**Finding the strain along [001] under uniaxial stress at which Ba2AgSi3 (Fddd) reaches a target density**

Calculations with PET-OMat-S+D3(BJ) in UPET 0.3.1 were used to determine the strain along [001] under uniaxial stress at which Ba2AgSi3 (Fddd) attains a density of 4.90 g/cm³, within 0.01 g/cm³. Only the settings -2.4, -1.2, 0, +1.2 and +2.4 % are accessible in the present set of runs.

Starting from 0 %, we obtain 4.98 g/cm³. At this stage the result was too high. It is known that stretching a crystal usually lowers its density, so +1.2 % was chosen next, giving 4.94 g/cm³.

Linear estimation from the last two results places the target near +2.4 %, so we ran +2.4 %, which yields 4.90 g/cm³. The result agrees with the target of 4.90 g/cm³ within the tolerance, so the search stopped here.